Finding the pressure that gives Si3GeC2 (C222) its target density

At which pressure does the density of Si3GeC2 (C222) hit 3.938 g/cm³, within 0.010 g/cm³? We find out by running r2SCAN calculations in GPAW. We can run the calculations at 0, 3, 6 and 9 GPa and at no other settings.

At 0 GPa, the first result is 3.729 g/cm³. So far the result is too low. We know that pressure raises the density, so that points to 3 GPa as the next setting. It gives 3.801 g/cm³.

A linear estimate from the last two points puts the target near 8.7 GPa, so we run the closest setting, 9 GPa, and get 3.936 g/cm³. The search ends here, since this is within the tolerance. Total: three runs.

For reference, here are all the runs described above, in the order they were made:

| pressure (GPa) | density (g/cm³) |
|---|---|
| 0 | 3.729 |
| 3 | 3.801 |
| 9 | 3.936 |